Adjustment of the formation energy of Sn2SeS3 (R-3m) by share of Sn replaced by Ge

At which share of Sn replaced by Ge does the formation energy of Sn2SeS3 (R-3m) come to -0.3581 eV/atom, to within 0.0080 eV/atom? Calculations with PET-OMAD-S in UPET 0.3.1 are used to answer this. Calculations are available only at the following settings: 0, 25, 50, 75 and 100 %.

Starting at 0 %, the value obtained is -0.4109 eV/atom. At the extreme setting used first, the value was too low. This leaves only the settings on one side to be tried. The run at 50 % gives -0.3200 eV/atom.

The straight line defined by the last two runs meets the target at approximately 29 %. The next run is therefore made at 25 %, the nearest available setting, giving -0.3617 eV/atom. The result is within the tolerance, so no further run is needed. In total, three runs were made.